## Finding the pressure that gives KBiO2 (R-3m) a chosen lattice parameter a

I tried to determine the pressure at which KBiO2 (R-3m) reaches a lattice parameter a of 3.575 Å, allowing a deviation of 0.006 Å. All runs were done with PBE+D3 in SIESTA 5.4.2. Only 0, 2.5, 5 and 7.5 GPa could be used as settings in my runs.

For a starting point I chose 0 GPa. This gave 3.623 Å. The value so far was too high. Since pressure usually shortens the lattice parameters, I moved to 5 GPa, which gave 3.559 Å. Since the results at 0 GPa and 5 GPa were on either side of the target, my next run was at 2.5 GPa, in between. The result was 3.589 Å. Neither 2.5 GPa nor 5 GPa gives a result within the tolerance of the target, although the target of 3.575 Å lies between their results and the two settings are neighbours. The best I could get was 3.589 Å with 2.5 GPa. A straight line between the two results reaches the target at roughly 3.7 GPa.